One of 12 crystals that contain niobium with a minimum direct gap of 1.666 eV, within a tolerance of 0.080 eV, is sought. The candidates are calculated in turn with LDA, using GPAW 26.7.0. The table below lists the mean nearest-neighbour distance of the candidates, as obtained in earlier calculations.

\begin{tabular}{lrr}
\hline
candidate & structure & mean nearest-neighbour distance (Å) \\
\hline
NbAlPb2O6 & Amm2 & 2.012 \\
Sr2NbAlO6 & Fm-3m & 2.063 \\
LiNbO2 & P6\_3/mmc & 2.091 \\
NbCoSi & half-Heusler & 2.396 \\
NbRuBi & half-Heusler & 2.677 \\
KNbO3 & cubic perovskite & 2.132 \\
LiNbO3 & cubic perovskite & 2.101 \\
NaNbSe2 & P6\_3/mmc & 2.657 \\
NbAlPb2O6 & Fm-3m & 2.079 \\
Ca2NbAlO6 & Fm-3m & 2.028 \\
NbRuAs & half-Heusler & 2.537 \\
YNbSiGeS8 & I-4m2 & 2.241 \\
\hline
\end{tabular}

The selection makes use of the observation, from earlier results for crystals that contain niobium, that a larger mean nearest-neighbour distance is mostly accompanied by a smaller minimum direct gap. For the first candidate, NbAlPb2O6 (Fm-3m), the calculation gives 2.557 eV. A crystal with a larger mean nearest-neighbour distance is needed because the last value is too high. The choice falls on NbCoSi (mean nearest-neighbour distance 2.396 Å), which gives 1.111 eV. A linear estimate from the last two results puts the target at a mean nearest-neighbour distance of about 2.274 Å. The closest remaining candidate is YNbSiGeS8 (2.241 Å), for which 0.756 eV is obtained. The result obtained for YNbSiGeS8 does not follow the expected trend and moves away from the target. Hence the mean nearest-neighbour distance is not all that counts, and additional candidates are calculated. To raise the result, a crystal with a smaller mean nearest-neighbour distance is required, and LiNbO2, with 2.091 Å, is selected. It gives 1.695 eV. The result lies within the tolerance of the target, so this is the crystal that was looked for, and the search is concluded after four runs.